**Search among crystals that contain nitrogen by bulk modulus**

Calculations with PET-OMat-S in UPET 0.3.1 are made, candidate by candidate, to find which of 15 crystals that contain nitrogen reaches a bulk modulus of 166.51 GPa within 7.00 GPa. The table below lists the volume per atom of each candidate, taken from earlier calculations.

```
candidate   structure  volume per atom (Å³)
W2PN3              Cm                  11.2
HfTiNbN3        P-3m1                  10.8
HfTi2W3N6        P3m1                  10.3
Sc3AlN4          Cmmm                  10.8
Al5InAs2N4         Cm                  15.0
ScInN2          P-4m2                  15.4
YSc2InN4         P2/m                  12.7
ZrTi2VN4         P2/m                  10.1
Ba3Sr3V2N6        P-6                  23.0
YSc4InN6           Cm                  12.3
TiMoN2           P312                   9.9
ZrHfNbN3        P-3m1                  11.6
TiNb2CrN4        P2/m                  10.1
ZrTaN2          P-3m1                  11.8
SrRuNO2        P4/mmm                  12.4
```

A trend is known from earlier results for crystals that contain nitrogen: a larger volume per atom mostly goes with a lower bulk modulus. It is applied here to guide the choice.

A value of 309.51 GPa is calculated for the first candidate, HfTi2W3N6. With the result too high, ScInN2 is calculated next, as its volume per atom of 15.4 Å³ is larger. The value obtained is 125.50 GPa. The last two results, joined by a straight line, point to a volume per atom of about 14.3 Å³. The candidate Al5InAs2N4, with 15.0 Å³, lies closest and gives 112.30 GPa. Contrary to the rule of thumb, the value for Al5InAs2N4 lies further from the target. The volume per atom is therefore not the only factor, and the search goes on. As the last value lies below the target, YSc2InN4, with a smaller volume per atom of 12.7 Å³, follows. It yields 172.96 GPa. This is the crystal that was looked for. The search is concluded after four runs.